Sifting through crystals with the zinc-blende structure for a given volume per atom

There are 10 crystals with the zinc-blende structure to choose from, and the target is a volume per atom of 13.51 Å³, within 0.70 Å³. Each candidate gets its own revTPSS calculation in VASP. Known values of mean atomic mass for all candidates are collected below.

| candidate | mean atomic mass (u) |
|---|---|
| BeTe | 68 |
| AlSb | 74 |
| InSb | 118 |
| InN | 64 |
| GaSb | 96 |
| BAs | 43 |
| GaAs | 72 |
| ZnO | 41 |
| BeSe | 44 |
| BN | 12 |

Previous results offer a hint for crystals with the zinc-blende structure: where the mean atomic mass is higher, the volume per atom is mostly larger too. The first candidate is AlSb, and its volume per atom comes out as 29.51 Å³. Too high, then. Next is BN, whose mean atomic mass of 12 u is lower, and it yields 5.93 Å³. The last two points suggest, along a straight line, a mean atomic mass near 32 u. Among those left, ZnO is closest at 41 u, and its result is 11.95 Å³. Going by a straight line through the last two results, the target should sit at a mean atomic mass of about 49 u. Next comes BeSe (44 u), giving 17.23 Å³. Above the target, then. Next in line is BAs, chosen for its lower mean atomic mass of 43 u, and it gives 13.70 Å³. That matches the target of 13.51 Å³, so this crystal is the one sought.